# Tuning PbSe (rock salt) to a wanted volume per atom by varying the biaxial strain in the (001) plane

To find the biaxial strain in the (001) plane that brings the volume per atom of PbSe (rock salt) to 28.009 Å³ (within 0.100 Å³), I ran a series of PBEsol calculations with SIESTA. For this one, runs can be done at -2, -1, 0, +1 and +2 % and nowhere in between.

A first calculation at −1 % comes out at 28.471 Å³. The value so far is too high. Since stretching a crystal usually gives it more volume, the next setting to try is −2 %, and that gives 27.944 Å³. This is within tolerance. The answer is −2 %, giving 27.944 Å³, found after two runs.